This section identifies which of 10 crystals that contain silicon has a mean nearest-neighbour distance of 1.641 Å, within 0.009 Å. We calculated candidates one by one with rigid-ion Morse in LAMMPS 22 Jul 2025. The known mean atomic mass of every candidate is listed below.

```
candidate,structure,mean atomic mass (u)
SnSiO4,F-43m,35.1
Mg2SiO4,Pbam,20.1
ZrSi3O8,Fmm2,25.3
TiSi2SnO8,P3m1,29.2
Ni2SiO4,spinel,29.9
LiAlSiGeO6,C2,23.1
SiSn3O8,Pmm2,42.7
SiO2,Fd-3m,20.0
Zn4SiSnO8,I-4,38.3
ZrSiGeSnO8,I-4m2,36.6
```

Among crystals that contain silicon, a higher mean atomic mass mostly goes with a larger mean nearest-neighbour distance, according to earlier results. This trend guided the search.

For Zn4SiSnO8, the first candidate, the mean nearest-neighbour distance is 1.810 Å. To lower the result, we chose ZrSi3O8, whose mean atomic mass is lower (25.3 u). This gives 1.638 Å. It is therefore the crystal we were looking for. The search took two runs.